Hunting for a particular maximum zone-centre phonon frequency without LO shift among crystals of space group Cmmm

The task is to find, among 8 crystals of space group Cmmm, one with a maximum zone-centre phonon frequency without LO shift of 346.84 cm⁻¹, give or take 9.00 cm⁻¹. Candidates are calculated one by one with PET-OMat-S in UPET 0.3.1. For each candidate, the volume per atom has already been calculated. Those values are as follows.

```
candidate    volume per atom (Å³)
HfVSi2                       15.4
NiAg7                        16.9
Y2MgNiAu                     22.1
ZrVSi2                       15.6
ZnGa2As2                     19.8
Al6Co2RhRu3                  12.9
TiVSi2                       13.8
ZrHfCo4Si4                   13.5
```

Among crystals of space group Cmmm, a larger volume per atom has usually gone together with a lower maximum zone-centre phonon frequency without LO shift. That pattern steers the search. We start with TiVSi2, which gives 391.18 cm⁻¹. To bring the value down, the next choice has a larger volume per atom: HfVSi2, at 15.4 Å³, giving 373.39 cm⁻¹. Joining the last two results with a straight line gives a volume per atom of about 17.8 Å³ for the target, and among the remaining crystals NiAg7 (16.9 Å³) lies nearest. Its result is 184.89 cm⁻¹. From the last two results, the linear estimate is a volume per atom of about 15.6 Å³. ZrVSi2 comes nearest among those not yet tried, with 15.6 Å³, and gives 371.39 cm⁻¹. The search ends here without a match. Judging by the results so far and the rule that steered the search, the crystal we are after should have a volume per atom between 15.6 Å³ and 16.9 Å³, yet none of the candidates still untried falls in that window. The nearest result came from ZrVSi2, at 371.39 cm⁻¹.